Which thickness of a film with (11-20) faces gives Hf (hcp) the mean nearest-neighbour distance we want?

Calculations with PET-OMat-S, run in UPET 0.3.1, are used here to find the thickness of a film with (11-20) faces that brings the mean nearest-neighbour distance of Hf (hcp) to 3.036 Å within 0.005 Å. Not every setting is open to calculation. Runs can be carried out at 4.8, 6.4, 8 and 9.6 Å only.

The first run, at 8 Å, gives 3.048 Å.

That is too high, and one run does not show which way to go, so a second run is made at 9.6 Å. It gives 3.054 Å.

The last step went the wrong way, so the next run is on the other side, at 4.8 Å. It gives 2.946 Å.

The runs at 4.8 Å and 8 Å enclose the target, so the search moves to 6.4 Å, between them, where the value is 3.034 Å.

With that, the target of 3.036 Å is met within the tolerance after four runs.